### Finding a target band gap among crystals of space group R3

Search among 9 crystals of space group R3 for a band gap of 4.5 eV, tolerance 0.1 eV. Each candidate run separately with PBEsol in CP2K. Relaxation was done separately, with r2SCAN.

Candidates and their mean atomic mass, known in advance:

| candidate | mean atomic mass (u) |
|---|---|
| ScGa2InO6 | 39.5 |
| Li2SnTeO6 | 35.6 |
| Li2HfTeO6 | 41.6 |
| Li2SbAsO6 | 30.7 |
| ZnCdSiGeO6 | 37.4 |
| Li7TaO6 | 23.3 |
| Co4Si3Ge | 49.1 |
| ScIn5N6 | 58.6 |
| Li7BiO6 | 25.3 |

Among crystals of space group R3, earlier results link a higher mean atomic mass to a smaller band gap in most cases. The choice follows this. Began with Li2SnTeO6, which gives 2.0 eV. Too low a result points to a lower mean atomic mass, and Li7BiO6, at 25.3 u, is calculated next, yielding 2.2 eV. Under target, so lower mean atomic mass next. Candidate Li7TaO6, mean atomic mass 23.3 u. Result: 4.5 eV. So this crystal meets the target of 4.5 eV. Search finished after three runs.